Goal: among 12 crystals of space group C2 that contain nitrogen, one with a band gap of 1.36 eV, within 0.07 eV. I run PBE in GPAW on the candidates one after the other.

Candidates with their mean atomic mass, known in advance:

```
candidate      mean atomic mass (u)
Hf3Ge3N8                         62
MgZn3Si2Sn2N8                    39
ScInN2                           47
MgGeSn2N4                        49
Mg2SiSnN4                        31
Zr2Hf2TiWN6                      71
ZrHfTi2Cr2N6                     46
Ta3Nb3PN5                        77
Sc4AlInN6                        34
Zr3Ge3N8                         43
Zr3SiGe2N8                       40
YSc2Al2InN6                      36
```

For crystals of space group C2 that contain nitrogen, earlier results suggest that when the mean atomic mass is higher, the band gap is mostly smaller. That guides my next pick.

I started with Mg2SiSnN4 and got 2.09 eV.

The result is above the target, so I picked ZrHfTi2Cr2N6, with a higher mean atomic mass of 46 u. Result: 0.00 eV.

A straight line through the last two results puts the target at a mean atomic mass of about 36 u. Among those left, YSc2Al2InN6 comes nearest (36 u), and it gives 1.53 eV.

The last two results point, along a straight line, to a mean atomic mass near 37 u. I ran MgZn3Si2Sn2N8, whose mean atomic mass is 39 u, and got 1.38 eV.

This is within tolerance, so the search ends here after four runs.